At which biaxial strain in the (111) plane does the isotopically pure lattice thermal conductivity at 300 K of CaS (rock salt) reach 32.4 W/(m K), within 0.5 W/(m K)? PBEsol calculations in Quantum ESPRESSO answer this. Runs can be done only at -1.6, -0.8, 0, +0.8 and +1.6 %.

A first calculation at -1.6 % yields 34.2 W/(m K).

Since the first run, at an extreme setting, came out too high, the search can only move in one direction. 0 % is next and yields 29.6 W/(m K).

A straight line through the last two runs reaches the target near -0.97 %. The nearest available setting is -0.8 %, which gives 32.1 W/(m K).

The result is close enough to 32.4 W/(m K), and the search ends here.